For Mg2AsBr (R-3m), the biaxial strain in the (10-10) plane is sought at which the in-plane stress comes to −0.416 GPa, with a tolerance of 0.070 GPa. Each run uses PET-OMAD-S as implemented in UPET 0.3.1. The available runs are restricted to the settings -1, -0.5, +0.5 and +1 %.

At −1 %, the first run yields −0.810 GPa. The last value was too low. Because more stretching needs more tensile stress, the search continued at +0.5 %, where the value is 0.268 GPa. A linear estimate from the last two runs places the target near −0.45 %. The closest setting available, −0.5 %, yields −0.403 GPa. This lies within the tolerance, and the search is complete after three runs.

All calculations are collected in the following table, in order of execution.

| strain (%) | in-plane stress (GPa) |
|---|---|
| −1 | −0.810 |
| 0.5 | 0.268 |
| −0.5 | −0.403 |